Problem: which of the 11 crystals that contain zinc has a formation energy of -0.483 eV/atom, to within 0.080 eV/atom? The formation energy is calculated with r2SCAN in the unnamed plane-wave code, one candidate at a time. For reference, earlier calculations provide the mean nearest-neighbour distance of every candidate:

```
candidate,structure,mean nearest-neighbour distance (Å)
Zn4Cu4AsP3,P-43m,2.437
MgTiZnSnO6,R3,1.955
ZnPt3,Cu3Au type,2.755
TiZnCu2Se2S2,Ama2,2.322
Zn3Ni,P4/mmm,2.519
Zn3Ag3Si2,Pmm2,2.717
ZnCuAgPt,Pmm2,2.596
Y3Zn2Cu,P4/mmm,3.041
Zn2AlGaIn2O8,R3m,1.961
ZnGaCuSe3,Cm,2.403
Zn2CdHg3Se3S3,P31m,2.458
```

For crystals that contain zinc, earlier results show the formation energy is mostly higher where the mean nearest-neighbour distance is larger. That points the way. Candidate 1 is Zn2AlGaIn2O8, with a formation energy of -2.082 eV/atom. The result is too low, so a crystal with a larger mean nearest-neighbour distance comes next: ZnCuAgPt, with a mean nearest-neighbour distance of 2.596 Å. It gives -0.135 eV/atom. The linear estimate for the mean nearest-neighbour distance is about 2.483 Å. The nearest candidate left is Zn2CdHg3Se3S3 (2.458 Å), giving -0.535 eV/atom. We have found the crystal matching -0.483 eV/atom, after three runs.